## Screening crystals with the rutile structure by density

Task: among 9 crystals with the rutile structure, find one with a density of 7.97 g/cm³ to within 0.30 g/cm³. Candidates are calculated one after another with SevenNet-l3i5 in SevenNet 0.13.0.

Here is the mean atomic mass for every candidate, known before the search:

```
candidate  mean atomic mass (u)
CaCl2                      37.0
OsO2                       74.1
OsSe2                     116.1
MnF2                       31.0
MgF2                       20.8
ZrO2                       41.1
RuPb2                     171.8
SnF2                       52.2
CdF2                       50.1
```

Earlier results for crystals with the rutile structure show that those with a higher mean atomic mass mostly have a higher density, which helps pick the next candidate.

Run 1 is OsO2, and the density comes out as 11.21 g/cm³. Since the value exceeds the target, the next candidate is MnF2, whose mean atomic mass is lower at 31.0 u. Its result is 3.73 g/cm³. Drawing a straight line through the two latest points suggests a mean atomic mass near 55.4 u. So next is SnF2 (52.2 u): 4.45 g/cm³. Stopping the search for now, with the target of 7.97 g/cm³ not reached. Based on the rule behind the search and the results in hand, the crystal would need a mean atomic mass in the range 52.2 u to 74.1 u, and none of the remaining candidates is in that range. The closest value came from OsO2: 11.21 g/cm³.